Calculations with MACE-MPA-0 in MACE are used to locate the biaxial strain in the (0001) plane at which the mean nearest-neighbour distance of SiC (R3m) equals 1.872 Å to within 0.003 Å. Runs are available only at -2.4, -1.2, 0, +1.2 and +2.4 %.

We begin at 0 % and obtain 1.900 Å. Because stretching a crystal usually moves its atoms apart, a value that is too high calls for a move toward -2.4 %. That run gives 1.866 Å. The results at -2.4 % and 0 % lie on either side of the target. The run at -1.2 % in between gives 1.883 Å. The search ends without a match. Results for -2.4 % and -1.2 %, adjacent settings, lie on either side of 1.872 Å, both outside the tolerance. The nearest is -2.4 % at 1.866 Å. Interpolating linearly gives about -2.0 %.

The runs described above are summarized below in chronological order.

\begin{tabular}{lr}
\hline
strain (\%) & mean nearest-neighbour distance (Å) \\
\hline
0 & 1.900 \\
-2.4 & 1.866 \\
-1.2 & 1.883 \\
\hline
\end{tabular}